# Exercise: finding a target minimum direct gap among crystals that contain zinc

Which of 15 crystals that contain zinc has a minimum direct gap of 2.38 eV, to within 0.10 eV? The minimum direct gap is calculated for one candidate at a time, with LDA in CP2K. From previous calculations we already know the mean nearest-neighbour distance of each candidate. These values are collected in the following table.

```
candidate     structure  mean nearest-neighbour distance (Å)
Zn2SeS              R3m                               2.3288
ZnCd3Te4          P-43m                               2.6882
ZnSiN2           P2_1/c                               1.7871
Zn3Se2S            Imm2                               2.3407
ZnSiO3              R32                               1.8220
Zn4TeSe3           P3m1                               2.4420
Zn2SiGeAs4           Pc                               2.3699
MgZn2O3            C2/m                               2.1013
ZnPbTe2            P3m1                               2.7656
Zn4Te3Se           Pmm2                               2.5194
ZnO         zinc blende                               1.9549
Zn2SiGeN4            Pc                               1.8155
ZnAg2SnS4           I-4                               2.3603
Mg5ZnSe6             R3                               2.5026
ScZnGaO4            R3m                               1.9482
```

To guide the choice, we rely on earlier results for crystals that contain zinc: where the mean nearest-neighbour distance is larger, the minimum direct gap is mostly smaller.

We start with Zn2SeS. Its minimum direct gap is calculated to be 1.39 eV. The result is below the target, so we move to a crystal with a smaller mean nearest-neighbour distance. We choose MgZn2O3 (2.1013 Å), which gives 1.76 eV. This is too low, so the next candidate should have a smaller mean nearest-neighbour distance: ZnO, with 1.9549 Å. It gives 0.64 eV. Contrary to the rule of thumb, ZnO takes us further from the target. Clearly the mean nearest-neighbour distance does not decide everything, but we carry on. Since the value is too low, we try Zn2SiGeN4, whose mean nearest-neighbour distance is smaller at 1.8155 Å. The result is 3.16 eV. The last two results, joined by a straight line, point to a mean nearest-neighbour distance near 1.8586 Å. We therefore try ZnSiO3 (1.8220 Å), the nearest remaining candidate, and obtain 3.88 eV. Against expectation, the result for ZnSiO3 is further from the target. This shows that the mean nearest-neighbour distance alone does not determine the outcome. We continue the search. To bring the value down, we pick a crystal with a larger mean nearest-neighbour distance: ScZnGaO4, at 1.9482 Å. This gives 2.41 eV. The target of 2.38 eV is met within the tolerance, so this is the crystal we wanted.